Finding a crystal with a set band gap among crystals that contain zinc

Among 14 crystals that contain zinc, we look for one with a band gap of 1.84 eV, to within 0.09 eV. Calculations use HSE06 in VASP, one candidate per run. The crystal structures had been relaxed with PBEsol before these calculations.

Here are the candidates with their known mean atomic masses:

\begin{tabular}{lrr}
\hline
candidate & structure & mean atomic mass (u) \\
\hline
Mg2Zn2TeSe3 & R3m & 68 \\
Zn2TeS & P6\_3mc & 73 \\
MgZnSe2 & R-3m & 62 \\
CaZnSbF & P4/nmm & 62 \\
La2MnZnO6 & R-3 & 49 \\
Zn4CdTe5 & Cm & 101 \\
MgZn2Se2S & Cmc2\_1 & 58 \\
ZnCdHgTe3 & Imm2 & 127 \\
MnZnTe2 & R-3m & 94 \\
MgZnO2 & Pmmn & 30 \\
CdZnS2 & P-4m2 & 60 \\
Mg2ZnSnO4 & I4mm & 37 \\
MgZn5O6 & R3 & 37 \\
Zn4Te3S & Cc & 85 \\
\hline
\end{tabular}

Among crystals that contain zinc, a higher mean atomic mass has mostly gone with a smaller band gap in earlier results, and this guides which candidate we try.

For ZnCdHgTe3, the first crystal calculated, the band gap is 1.12 eV.

Because the result is too low, Zn4CdTe5 is calculated next. Its mean atomic mass of 101 u is lower, and it yields 1.87 eV.

The result is close enough to 1.84 eV, so we have found the crystal we were after.